Search among crystals that contain indium for a target minimum direct gap

The aim was to find which of 10 crystals that contain indium had a minimum direct gap of 0.9 eV, within 0.1 eV. The minimum direct gap was calculated for one candidate at a time with LAK in VASP.

Before the search, the volume per atom of each candidate was already known from earlier calculations:

| candidate | structure | volume per atom (Å³) |
|---|---|---|
| InAs | wurtzite | 30.0 |
| InP2N3 | Cm | 14.7 |
| InAlN2 | R-3m | 10.6 |
| In2BP3 | I-4m2 | 21.1 |
| AlGaIn4N6 | P3 | 14.3 |
| Sc2Al2InN5 | R-3m | 10.6 |
| InP | wurtzite | 26.7 |
| AlInSbP | Pmm2 | 28.4 |
| GaIn3As3P | Pmm2 | 27.6 |
| ScInO3 | R3m | 13.2 |

The choice of the next candidate was guided by earlier results for crystals that contain indium: in these, a larger volume per atom was mostly found together with a smaller minimum direct gap.

1. The first candidate was InP2N3, with a minimum direct gap of 1.2 eV.
2. Being too high, this pointed to a crystal with a larger volume per atom. The choice was In2BP3, with 21.1 Å³, and it gave 0.9 eV.

This was the crystal that had been looked for, and the search ended after two runs.